This search looked for a volume per atom of 15.5 Å³, within 0.5 Å³, among 12 crystals that contain arsenic. The volume per atom was computed candidate by candidate with SevenNet-0 in SevenNet. The candidates and their known mean atomic masses are listed below.

| candidate | mean atomic mass (u) |
|---|---|
| In3SbAsN (P3m1) | 92.52 |
| Nb2AsP (Imm2) | 72.93 |
| Al2Ga3Sb4As (Imm2) | 82.51 |
| BeGeAsP (Pm) | 46.88 |
| Al2AsP (P4/mmm) | 39.96 |
| AlIn3As2P2 (Cm) | 72.90 |
| ZnSiAs2 (I-42d) | 60.83 |
| BaNi2As2 (I4/mmm) | 80.91 |
| Mg2Ge2As3P (C2) | 56.20 |
| GaInSbAs (Pmm2) | 95.31 |
| MnCoAs4 (P2/m) | 68.93 |
| In6AsP5 (P3m1) | 76.56 |

The search drew on earlier results for crystals that contain arsenic, in which a higher mean atomic mass mostly coincided with a larger volume per atom. Candidate 1, Nb2AsP, gave a volume per atom of 17.2 Å³. Since the value exceeded the target, MnCoAs4 was chosen for its lower mean atomic mass of 68.93 u. Its result was 15.7 Å³. After two runs, MnCoAs4 gave 15.7 Å³, meeting the target of 15.5 Å³.